This memo describes a search among 8 crystals of space group Fmmm that contain boron for a crystal whose lattice parameter b is 7.8099 Å, within 0.0300 Å. Each candidate is calculated in turn with MACE-MPA-0 in MACE 0.3.16. Each candidate's mean atomic mass is already available and is shown in the table below.

```
candidate	mean atomic mass (u)
FePtB	87.2
FeCoB	41.9
FeNiB	41.8
CoNiB	42.8
TiReB	81.6
NbReB	96.6
TaReB	126.0
MnFeB	40.5
```

Since earlier results for crystals of space group Fmmm that contain boron mostly pair a higher mean atomic mass with a larger lattice parameter b, the mean atomic mass of each candidate serves as a guide to its lattice parameter b.

The first candidate is CoNiB, and its lattice parameter b comes out at 6.9890 Å. Since the value is too low, the next choice is TaReB, with a higher mean atomic mass of 126.0 u. The result is 7.7973 Å. The result lies within the tolerance, which makes this the crystal the search set out to find.